We look for the strain along [010] under uniaxial stress that gives Cd4TeSeS2 (Cm) a volume per atom of 27.89 Å³, within 0.02 Å³. Each run is a PBEsol calculation in VASP. You can run the calculation at -1.5, 0, +1.5 and +3 %, but at no other setting.

The first run is at 0 %. It gives 27.83 Å³. The current value is too low. Because stretching a crystal usually gives it more volume, the next setting is +1.5 %. This run gives 27.93 Å³. The closest result is 27.93 Å³, from +1.5 %. It is still outside the tolerance. The target 27.89 Å³ lies between the results for the neighbours 0 % and +1.5 %. A straight line between these results crosses the target at about +0.9 %.